Searching among crystals of space group Imma that contain tellurium for a chosen formation energy

Among 8 crystals of space group Imma that contain tellurium, the search is for a crystal with a formation energy of -0.3684 eV/atom, allowing 0.0300 eV/atom. Each candidate's formation energy is computed in turn with PBE in VASP 6.6.1. The table below gives the known mean atomic mass of every candidate.

```json
[
  {"candidate": "CsTeSeO6", "mean atomic mass (u)": 48.4},
  {"candidate": "RbTeSeO6", "mean atomic mass (u)": 43.1},
  {"candidate": "Pb2TeS", "mean atomic mass (u)": 143.5},
  {"candidate": "Pb2TeSe", "mean atomic mass (u)": 155.2},
  {"candidate": "TiSnTe4", "mean atomic mass (u)": 112.8},
  {"candidate": "Cd3SnTe4", "mean atomic mass (u)": 120.8},
  {"candidate": "KTeSeO6", "mean atomic mass (u)": 38.0},
  {"candidate": "W2TeO9", "mean atomic mass (u)": 53.3}
]
```

In crystals of space group Imma that contain tellurium, as earlier calculations show, a higher mean atomic mass mostly coincides with a higher formation energy. The search takes this tendency as its guide.

1. The search starts with W2TeO9, which gives -1.6902 eV/atom.
2. Too low, then. Moving to a higher mean atomic mass leads to Pb2TeS (143.5 u), for which the calculation returns -0.2688 eV/atom.
3. The last result lies above the target, which points to a crystal with a lower mean atomic mass. Cd3SnTe4, at 120.8 u, produces -0.2918 eV/atom.
4. Since the value is too high, the next candidate should have a lower mean atomic mass. TiSnTe4, with 112.8 u, gives -0.3725 eV/atom.

This crystal is therefore the one sought, and the search ends here.